Searching crystals that contain rhodium for a wanted Fermi velocity

The question here is which of 11 crystals that contain rhodium reaches a Fermi velocity of 2.78 ×10⁵ m/s, give or take 0.10 ×10⁵ m/s. We calculated the Fermi velocity one candidate at a time, using WC in GPAW 26.7.0. The structures we used were relaxed beforehand with a different method, PBEsol.

For every candidate the mean atomic mass is already known, and we list it here.

| candidate | mean atomic mass (u) |
|---|---|
| TaRhIr2 (P4/mmm) | 167.1 |
| CoRh (CsCl type) | 80.9 |
| Ga2RhRu (Heusler) | 85.9 |
| TaCo2Rh (P4/mmm) | 100.4 |
| TiRh (WC type) | 75.4 |
| Hf2VRh (P4/mmm) | 127.7 |
| TaRhRu2 (P4/mmm) | 121.5 |
| TaCu2Rh (P4/mmm) | 102.7 |
| CoRh (R-3m) | 80.9 |
| CoRh (C2/m) | 80.9 |
| Fe3Rh (Fm-3m) | 67.6 |

Among crystals that contain rhodium, earlier results show that a higher Fermi velocity is mostly found where the mean atomic mass is higher. This guided our choice.

The first candidate is CoRh (R-3m), and its Fermi velocity comes out as 3.52 ×10⁵ m/s. Since this is too high, the next candidate should have a lower mean atomic mass. We chose Fe3Rh (67.6 u) and got 2.71 ×10⁵ m/s. This crystal fits the target of 2.78 ×10⁵ m/s, and the search ends after two runs.